### The density of crystals of space group P-4 and the selection of a candidate

Among 10 crystals of space group P-4, one was sought whose density came to 4.856 g/cm³, to within 0.200 g/cm³. The candidates were calculated one by one with PET-OMat-S, using UPET.

The table below lists the mean atomic mass of the candidates, which was known before the search began.

```json
[
  {"candidate": "In2CuAgSe2S2", "mean atomic mass (u)": 77.89},
  {"candidate": "Pd8PI", "mean atomic mass (u)": 100.92},
  {"candidate": "MgSiSbAs", "mean atomic mass (u)": 62.27},
  {"candidate": "NaLiI6O16", "mean atomic mass (u)": 43.64},
  {"candidate": "Al2Ga2SbAsP2", "mean atomic mass (u)": 56.51},
  {"candidate": "Si3GeO8", "mean atomic mass (u)": 23.74},
  {"candidate": "Ni8PI", "mean atomic mass (u)": 62.74},
  {"candidate": "InTlCu2Se2S2", "mean atomic mass (u)": 83.54},
  {"candidate": "AlGa8InAs10", "mean atomic mass (u)": 72.44},
  {"candidate": "Al5Ga3N8", "mean atomic mass (u)": 28.51}
]
```

Among crystals of space group P-4, a higher mean atomic mass had mostly gone with a higher density in earlier results. The choice of candidates followed this trend.

The first candidate was Al2Ga2SbAsP2, whose density came out at 3.978 g/cm³. Too low a value led to MgSiSbAs, whose mean atomic mass of 62.27 u was higher. The calculation gave 3.802 g/cm³. With MgSiSbAs, the search moved away from the target, contrary to the rule of thumb. The mean atomic mass clearly did not account for everything, and the search continued. Since the result was too low, the search moved to AlGa8InAs10, a crystal with a higher mean atomic mass of 72.44 u. Its value was 4.943 g/cm³. The crystal examined last was accordingly the one being looked for.